For ZnCo3NiCu3 (P-6m2), we looked for the pressure at which the density was 8.85 g/cm³, give or take 0.02 g/cm³. We ran MACE-MPA-0 in MACE 0.3.16 at one setting after another. We restricted ourselves to 0, 2, 4, 6 and 8 GPa, because no calculations could be carried out at any other setting.

We started at 2 GPa and got 8.91 g/cm³.

We were too high at this stage. Since pressure raises the density, we moved to 0 GPa, on the side that should correct this. That run gave 8.81 g/cm³. The search ended without a setting that worked. The target of 8.85 g/cm³ lay between the results for 0 GPa and 2 GPa, which were neighbours among the available settings, but neither result was within the tolerance. The closer one was 0 GPa, with 8.81 g/cm³. A straight line between the two results reached the target at about 0.8 GPa.